## Adjusting the biaxial strain in the (001) plane until PtSi (Pnma) has the required volume per atom

The question is which biaxial strain in the (001) plane gives PtSi (Pnma) a volume per atom of 15.63 Å³, to within 0.04 Å³. I answered it with PBE calculations in VASP. Runs are only available at -1.5, 0, +1.5 and +3 %.

First run at 0 %, result 15.37 Å³.

So far the result is too low. Because stretching a crystal usually gives it more volume, the setting moves to +3 %, which gives 15.87 Å³.

A linear estimate from the last two runs points to about +1.6 %, so I ran the nearest setting, +1.5 %: 15.62 Å³.

Close enough to 15.63 Å³, so that ends the search after three runs.